**A target density among crystals of space group P-6m2 that contain arsenic**

Which of 15 crystals of space group P-6m2 that contain arsenic has a density of 4.7 g/cm³, within 0.2 g/cm³? We calculate the density for one candidate at a time with LDA in SIESTA. The mean atomic mass of every candidate is known in advance. It is listed below.

```
candidate   mean atomic mass (u)
WAsI                       128.6
K2ZnPbAs2                   83.4
BaLiAs                      73.1
WMoAs2I2                   113.9
ScIn2Bi2As                 127.9
K2ZnCdAs2                   67.6
ScNbAs2                     71.9
ScIn2Sb2As                  98.8
B2AsN                       27.6
K2ZnHgAs2                   82.3
TaAsBr                     111.9
BAs                         42.9
TaAsCl                      97.1
TaAsI                      127.6
ScIn2AsP2                   68.6
```

In crystals of space group P-6m2 that contain arsenic, a higher mean atomic mass tends to come with a higher density. Earlier results show this, and it steers the next pick. The first candidate is ScIn2Bi2As. Its density comes out as 6.3 g/cm³. Since the value is too high, the next candidate has a lower mean atomic mass. That is TaAsBr, with 111.9 u. Its result is 9.4 g/cm³. The rule of thumb failed for TaAsBr. Its result is further from the target, so mean atomic mass is not the whole story. The search continues. Since the value is too high, the next candidate has a lower mean atomic mass. That is BAs, with 42.9 u. Its result is 4.0 g/cm³. Since the value is too low, the next candidate has a higher mean atomic mass. That is ScIn2AsP2, with 68.6 u. Its result is 4.3 g/cm³. A linear estimate from the last two points gives a mean atomic mass of about 102.9 u. Of those left, ScIn2Sb2As comes nearest, with 98.8 u. It gives 5.1 g/cm³. With a straight line through the last two results, we expect the target near a mean atomic mass of 83.7 u. We take K2ZnPbAs2 (83.4 u) and get 4.8 g/cm³. So this crystal is the one. The search took six runs.